We go through 14 crystals that contain magnesium one at a time, computing the band gap with BLYP in SIESTA 5.4.2, until one lands within 0.1 eV of 3.0 eV. Earlier calculations supply the mean nearest-neighbour distance of the candidates. They appear in the following table.

```
candidate	structure	mean nearest-neighbour distance (Å)
MgZn3Si4N8	P1	1.850
Ca2Mg2CdCuS6	P31m	2.538
Mg2FeH6	Fm-3m	1.722
LiMg	CsCl type	2.984
YMg2	P6/mmm	3.148
MgZrInIr	F-43m	2.915
CaMgCdS3	P-62m	2.637
MgCdS2	P3m1	2.539
MgNb2Pb3O9	P-3m1	2.169
MgZn	Pmma	2.840
Ba3MgO	Pm-3m	3.074
Mg3ZnSi4N8	P1	1.855
Ca3MgO	Pm-3m	2.709
MgTi2O5	Pmmn	1.883
```

For crystals that contain magnesium, earlier results link a larger mean nearest-neighbour distance to a smaller band gap in most cases. That guides which candidate comes next. Ba3MgO goes first, with a band gap of 0.0 eV. The result lies below the target. Next is MgTi2O5, whose mean nearest-neighbour distance is smaller (1.883 Å), and it yields 3.0 eV. This is the crystal we want, and the search ends.